Matching a target mean nearest-neighbour distance within a set of crystals of space group Pm

Among 8 crystals of space group Pm, one with a mean nearest-neighbour distance of 2.609 Å ± 0.010 Å is sought. Each candidate is calculated in turn, using PBE+D3(BJ) in VASP. The table lists the mean atomic mass of each candidate, known beforehand.

| candidate | mean atomic mass (u) |
|---|---|
| TiSnSeS3 | 57.0 |
| WMo3Te2Se6 | 100.1 |
| V2W2SeS7 | 64.4 |
| VMo3Se2S6 | 57.4 |
| Sb8Se5S7 | 79.7 |
| Ti2I3Cl3 | 72.8 |
| WTeSe | 130.1 |
| Sb8Te5S7 | 91.8 |

Among crystals of space group Pm, a higher mean atomic mass mostly goes with a larger mean nearest-neighbour distance, according to earlier results. The search uses this.

Starting with V2W2SeS7, the calculation gives 2.384 Å. Below target. WTeSe, whose mean atomic mass is higher at 130.1 u, gives 2.633 Å. Above target. WMo3Te2Se6, whose mean atomic mass is lower at 100.1 u, gives 2.562 Å. The search ended without a match. The results so far and the search rule place the wanted mean atomic mass between 100.1 u and 130.1 u. No untried candidate falls in that range. The closest result was for WTeSe, at 2.633 Å.